**Tuning the minimum direct gap of Ga3InO6 (Cm) through the strain along [010] under uniaxial stress**

This page records a search for the strain along [010] under uniaxial stress that gives Ga3InO6 (Cm) a minimum direct gap of 1.59 eV, within 0.01 eV. All runs were made with PBE in Quantum ESPRESSO. No settings other than 0, +0.75, +1.5 and +2.25 % are accessible for the runs.

A first run at 0 % gives 1.70 eV. Too high a value was returned by the first run, made at an extreme setting. This left settings on a single side, of which +0.75 % was taken next. It gave 1.67 eV. A straight line through the last two runs reaches the target at about +2.75 %. The nearest available setting, +2.25 %, gives 1.59 eV. The target of 1.59 eV is reached within the tolerance. No further settings were tried.